Setting the lattice parameter a of CdPbTe2 (I4/mcm) by pressure

At which pressure does the lattice parameter a of CdPbTe2 (I4/mcm) reach 8.00 Å, within 0.01 Å? r2SCAN calculations in VASP answer this. Only the settings 0, 1.5, 3 and 4.5 GPa can be computed.

At 0 GPa, the first run yields 8.09 Å. So far the result is too high. Because pressure usually shortens the lattice parameters, the search moves to 3 GPa. The result there is 7.91 Å. The linear estimate from the last two runs is about 1.5 GPa. The closest setting available is 1.5 GPa, which gives 8.00 Å. This matches the target within the tolerance. The search ends here, after three runs.